Using PBE in VASP, we calculated the minimum direct gap for one candidate at a time in order to find which of 9 films with (110) faces that contain iodine reaches 2.616 eV within 0.100 eV. Earlier calculations provide the mean nearest-neighbour distance of each candidate. These are collected in the following table.

| candidate | crystal structure | film | mean nearest-neighbour distance (Å) |
|---|---|---|---|
| CsTl2I3(110) | – | 10 Å, Tl at the surface | 3.76 |
| LiI(110) | rock salt | 12.8 Å | 2.81 |
| CsRb2I3(110) | – | 10 Å, Rb at the surface | 3.91 |
| Cs2PtI2Br4(110) | – | 8 Å, I at the surface | 2.82 |
| CsI(110) | rock salt | 16.7 Å | 3.84 |
| CsK2I3(110) | – | 10 Å, K at the surface | 3.83 |
| KTlI2(110) | P4/mmm | 15.3 Å | 3.62 |
| NaAlAsI(110) | Fmmm | 8.8 Å | 2.66 |
| TlI(110) | rock salt | 12.6 Å | 3.45 |

Among films with (110) faces that contain iodine, earlier results show that a larger mean nearest-neighbour distance generally goes with a larger minimum direct gap. This trend guided the choice of candidates.

CsI(110) was calculated first, with a minimum direct gap of 3.429 eV. To lower the value, a candidate with a smaller mean nearest-neighbour distance was selected. TlI(110), with 3.45 Å, gave 2.111 eV. Joining the last two results by a straight line gives a mean nearest-neighbour distance of approximately 3.60 Å for the target. The candidate nearest to this, KTlI2(110) (3.62 Å), returned 2.619 eV. This crystal thus satisfies the target of 2.616 eV and concludes the search.